We want to find the biaxial strain in the (001) plane at which Hg6Te3SeS2 (Cm) has a mean nearest-neighbour distance of 2.630 Å, give or take 0.002 Å. To get there, we run Stillinger-Weber in LAMMPS. The runs are limited to -2, -1, 0, +1 and +2 %, with nothing in between.

Starting at -2 %, we get 2.604 Å.

So far the result is too low. The physics helps here: stretching a crystal usually moves its atoms apart. Following that, we pick 0 %, which comes out at 2.622 Å.

From a straight line through the last two runs, the target should be around +0.9 %. We run at +1 %, the nearest available setting, and get 2.630 Å.

This is close enough to 2.630 Å, within the tolerance, so the search is done after three runs.

Here are all the runs from above, in the order we did them.

```
strain (%),mean nearest-neighbour distance (Å)
-2,2.604
0,2.622
1,2.630
```